This search looks for the strain along [0001] under uniaxial stress at which the transverse strain of TaVSiC (R3m) equals -0.503 % within 0.070 %. Each run is a PBE calculation in VASP. Runs are possible at -2, -1, +1 and +2 %, and at no settings outside this list.

At +1 %, the first calculation yields -0.357 %. The value so far is too high. Since a crystal that is stretched in one direction usually shrinks across it, I moved to +2 %, which gave -0.692 %. The search ends without a match. The target of -0.503 % lies between the results for +1 % and +2 %, two neighbouring settings, but neither result is within the tolerance. The closest is +1 %, with -0.357 %. A straight line between the two results reaches the target at about +1.4 %.